Question: at which biaxial strain in the (0001) plane does the density of states near the Fermi level of MnFeCo4Ni2 (P3m1) reach 1.350 states/eV per atom, within 0.004 states/eV per atom? Calculations with LDA in VASP are used to find out. The crystal structures were relaxed beforehand with PBEsol. Runs can be done only at -2, -1, 0, +1 and +2 %.

Beginning with 0 %, the value comes out at 1.301 states/eV per atom. The value is below the target. To learn the direction, −2 % is tried next and gives 1.352 states/eV per atom. This meets the target of 1.350 states/eV per atom. Search ends.